Screening crystals of four elements by effective hole mass

Which of 10 crystals of four elements has an effective hole mass of 4.47 mₑ, within 0.08 mₑ? We calculate the effective hole mass for one candidate at a time with SCAN in VASP 6.6.1. Before these calculations, the structures were relaxed with a different method, PBEsol.

The following table summarises what earlier calculations tell us about the minimum direct gap of each candidate.

| candidate | minimum direct gap (eV) |
|---|---|
| LiSn2BiO6 (R3) | 3.213 |
| BaCaTi2O6 (P4mm) | 2.713 |
| La3YSc4O12 (Im-3m) | 3.120 |
| HfTiPb2O6 (R3m) | 3.131 |
| BaTiCO (P3m1) | 1.483 |
| RbTiCuN2 (P-4m2) | 1.418 |
| Al2GaIn2Sb5 (Cm) | 0.503 |
| Al2InB3N6 (P3m1) | 0.926 |
| BaGe3SnO9 (P-6c2) | 3.632 |
| AlIn2Sb2P (I-4m2) | 0.472 |

Earlier results for crystals of four elements show that those with a larger minimum direct gap mostly have a larger effective hole mass, and we use this to guide the choice.

We start with LiSn2BiO6, which gives 1.77 mₑ. That is too low, so next comes a crystal with a larger minimum direct gap: BaGe3SnO9, whose minimum direct gap is 3.632 eV. It gives 4.45 mₑ. This is the crystal we were looking for, and the search ends here.